The mean nearest-neighbour distance of AlGa2InP4 (Amm2) is to be brought to 2.354 Å, within 0.002 Å, by choosing the biaxial strain in the (100) plane. Calculations use PBEsol in ABINIT. Only the settings -3, -2, -1 and 0 % are available for calculation.

Run 1 is at -1 % and gives 2.368 Å.

The search has so far given a value that is too high. We used the fact that stretching a crystal usually moves its atoms apart to choose the next setting. That setting is -2 %. The result is 2.354 Å.

This is within the tolerance. The search is complete.